Locating a target effective electron mass among crystals of space group Amm2

An effective electron mass of 0.33 mₑ, to within 0.01 mₑ, is the aim of a search among 8 crystals of space group Amm2. Candidates are calculated one at a time with r2SCAN in VASP 6.6.1.

For each candidate, the minimum direct gap from earlier calculations is shown in the table.

\begin{tabular}{lr}
\hline
candidate & minimum direct gap (eV) \\
\hline
Ga4As3P & 1.21 \\
Hf3SnO8 & 3.76 \\
Al3InP4 & 1.80 \\
Cd2Pb2TeSeS2 & 1.24 \\
Al4Sb3As & 0.85 \\
Al4SbP3 & 0.81 \\
In8As5P3 & 0.40 \\
Mg3CdSeS3 & 2.54 \\
\hline
\end{tabular}

Earlier results for crystals of space group Amm2 show that a larger minimum direct gap mostly goes with a larger effective electron mass. This is used to guide the choice.

The first candidate is Al4SbP3, for which an effective electron mass of 0.30 mₑ is obtained.

The result falls short of the target, and a candidate with a larger minimum direct gap is therefore chosen, namely Al4Sb3As (0.85 eV). It yields 0.15 mₑ.

Against the rule of thumb, the result for Al4Sb3As lies further from the target, so other factors besides the minimum direct gap must play a role. The search continues. As the value is too low, Al3InP4 is calculated next, its minimum direct gap being larger at 1.80 eV. The result is 0.33 mₑ.

This crystal is therefore the one sought, and the search is ended.